We want the pressure at which the mean nearest-neighbour distance of LiF (rock salt) comes to 1.893 Å, give or take 0.006 Å. Calculations with r2SCAN+D3(BJ) in GPAW should tell us. For this study, runs are limited to 0, 5, 10, 15 and 20 GPa, with nothing in between.

Starting point: 5 GPa, which gives 1.965 Å. So far the result is too high. We know that pressure usually brings the atoms closer together, so that points to 10 GPa as the next setting. It gives 1.935 Å. A linear estimate from the last two points puts the target near 17.0 GPa, so we run the closest setting, 15 GPa, and get 1.911 Å. From the last two runs, a linear estimate lands at about 18.8 GPa. The closest setting we can use is 20 GPa. Result: 1.891 Å. The search ends here, since this is within the tolerance. Total: four runs.

Here is the full list of runs described above, in order:

| pressure (GPa) | mean nearest-neighbour distance (Å) |
|---|---|
| 5 | 1.965 |
| 10 | 1.935 |
| 15 | 1.911 |
| 20 | 1.891 |